## What biaxial strain in the (11-20) plane gives ZrRuP (P-62m) the wanted strain normal to the plane

I search for the biaxial strain in the (11-20) plane that gives ZrRuP (P-62m) a strain normal to the plane of 0.8 % (tolerance 0.1 %), calculating with PBEsol in VASP. Runs are possible at -1, -0.5, +0.5 and +1 % only, so I have to work with those points.

The first setting I try is +1 %. Result: -0.8 %. The value so far is too low. Since a crystal that is stretched in a plane usually gets thinner across it, I moved to -0.5 %, which gives 0.4 %.

The linear estimate from the last two runs is about -1.00 %. Nearest setting available: -1 %. Result: 0.9 %. Close enough to 0.8 %. I stop the search after three runs.